# Screening crystals of four elements for a target bulk modulus

Which of 9 crystals of four elements has a bulk modulus of 115.21 GPa, within 8.00 GPa? I calculate the bulk modulus candidate by candidate with SevenNet-l3i5+D3(BJ) in SevenNet.

Known values of the mean nearest-neighbour distance, from earlier calculations, for each candidate:

| candidate | mean nearest-neighbour distance (Å) |
|---|---|
| AuAsP2S7 (C2) | 2.084 |
| MgZnSi2O6 (Pmc2_1) | 1.840 |
| ScAlCu2O4 (C2/m) | 1.884 |
| ZnCdGe2O6 (R3) | 1.941 |
| BaLa2HfO6 (P2_1/c) | 2.192 |
| Ga3In2SbAs4 (R3m) | 2.537 |
| Si2GeSnO8 (Pm) | 1.839 |
| Bi2Sb4Te8Se (Cm) | 2.995 |
| HfZn4SiO8 (I-4) | 1.842 |

Among crystals of four elements, a larger mean nearest-neighbour distance has mostly gone with a lower bulk modulus in earlier results. I let this guide my choice.

Run 1: ZnCdGe2O6, with a bulk modulus of 184.36 GPa. Too high. The next candidate has a larger mean nearest-neighbour distance: BaLa2HfO6 (2.192 Å). The result is 108.08 GPa. This is the crystal sought. The search is complete.